## The density of Al2Ga3InN6 (P-4m2) as a function of biaxial strain in the (110) plane

The task is to find the biaxial strain in the (110) plane that brings the density of Al2Ga3InN6 (P-4m2) to 5.37 g/cm³ within 0.01 g/cm³. To this end, calculations were performed with PET-OMat-S in UPET. Calculations can be carried out only at the following settings: -2.25, -1.5, -0.75 and 0 %.

The initial run was made at -2.25 % and produced 5.45 g/cm³. It is established that stretching a crystal usually lowers its density. Given that the value so far is too high, the next setting to examine is -1.5 %, and its result is 5.41 g/cm³. On a straight-line estimate through the last two results, the target lies at about -0.75 %. The next run was therefore made at -0.75 %, the nearest possible setting, and gave 5.36 g/cm³. The search is therefore complete, having required three runs in total.